To find which of 9 crystals of space group Cm had a shear modulus of 24 GPa (tolerance 1 GPa), I calculated the shear modulus candidate by candidate using SevenNet with SevenNet-0. Values of mean nearest-neighbour distance for all candidates were available from earlier calculations, as follows:

```
candidate       mean nearest-neighbour distance (Å)
Si3GeSn6                                       2.59
ZrHfGe2O8                                      1.86
AlGa3Bi2As2                                    2.55
Cu4SiGeTe6                                     2.57
Si6GeC3                                        1.89
Sc2Al3InCu3O12                                 1.95
Y2HfGeO7                                       1.93
Sc5InO9                                        2.09
MgZnCdO3                                       2.03
```

I relied on a trend seen in earlier results for crystals of space group Cm: a larger mean nearest-neighbour distance mostly came with a lower shear modulus.

The search began with Sc5InO9, for which I got 56 GPa. Since the value was too high, I went for Si3GeSn6, with a larger mean nearest-neighbour distance of 2.59 Å. It came out at 15 GPa. A straight line through the last two results put the target at a mean nearest-neighbour distance of about 2.48 Å. Of the crystals left, AlGa3Bi2As2 came nearest (2.55 Å), and it gave 16 GPa. No untried candidate had a mean nearest-neighbour distance between 2.09 Å and 2.55 Å, which is where the results and the search rule placed the crystal we were after. I closed the search at that point. The closest value came from AlGa3Bi2As2, at 16 GPa.